The target is a density of 3.634 g/cm³ for Si3GeC2 (Cm), within 0.004 g/cm³. The corresponding biaxial strain in the (001) plane is located by a sequence of SevenNet-l3i5 calculations in SevenNet 0.13.0. The set of settings at which runs are possible is limited to -1.5, -0.75, 0, +0.75 and +1.5 %.

A first calculation at 0 % gives 3.671 g/cm³. The current value is too high. It is known that stretching a crystal usually lowers its density. The search therefore moves to +0.75 %, which yields 3.645 g/cm³. The change was in the right direction but insufficient, so the next run is made further on, at +1.5 %. It yields 3.635 g/cm³. With this result inside the tolerance, the search ends.

A complete record of the runs described above, in the order in which they were made, is given in the following table.

| strain (%) | density (g/cm³) |
|---|---|
| 0 | 3.671 |
| 0.75 | 3.645 |
| 1.5 | 3.635 |